Finding the strain along [001] under uniaxial stress that gives TaP (I4_1md) a chosen mean nearest-neighbour distance

The question is this. At what strain along [001] under uniaxial stress does the mean nearest-neighbour distance of TaP (I4_1md) reach 2.516 Å, within 0.001 Å? We answer it with SCAN+rVV10 calculations in VASP 6.6.1. Bear in mind that the runs are limited to -2, -1, 0, +1 and +2 %.

Run one, at 0 %, returns 2.510 Å.
The current value is too low. It is known that stretching a crystal usually moves its atoms apart. This points towards +1 %, which gives 2.516 Å.
This is within the tolerance, so the search ends.